## Adjusting thickness of a film with (11-20) faces to reach a target density of states near the Fermi level in SrLa (WC type)

This search finds the thickness of a film with (11-20) faces that brings the density of states near the Fermi level of SrLa (WC type) to 1.652 states/eV per atom, with a tolerance of 0.006 states/eV per atom. All runs were done with optB88-vdW in SIESTA. Before these calculations, all structures had been relaxed with PBEsol. For this question, the choice is limited to 5.8, 7.7, 9.6 and 11.6 Å, since those are the only settings at which runs are possible.

At 9.6 Å, the result is 1.779 states/eV per atom. That is too high, and a single run does not tell us which way to move. A second run at 5.8 Å gives 1.655 states/eV per atom. That result is close enough to the target, and the search ends.